Finding the biaxial strain in the (001) plane that gives ZrTiO4 (I-4m2) a target maximum zone-centre phonon frequency without LO shift

We look for the biaxial strain in the (001) plane at which ZrTiO4 (I-4m2) has a maximum zone-centre phonon frequency without LO shift of 679.7 cm⁻¹, within 3.0 cm⁻¹, and run PBE calculations in SIESTA 5.4.2 to find it. Runs exist only at the following settings: -3, -2, -1 and 0 %.

The first run, at 0 %, gives 643.9 cm⁻¹. The search opens at the extreme setting, and the result falls short of the target. Settings on one side are all that is left, and the next run, at -2 %, yields 681.6 cm⁻¹. The target, 679.7 cm⁻¹, is reached within the tolerance, and the search stops. Interpolated between the runs, exactly 679.7 cm⁻¹ corresponds to about -1.90 %.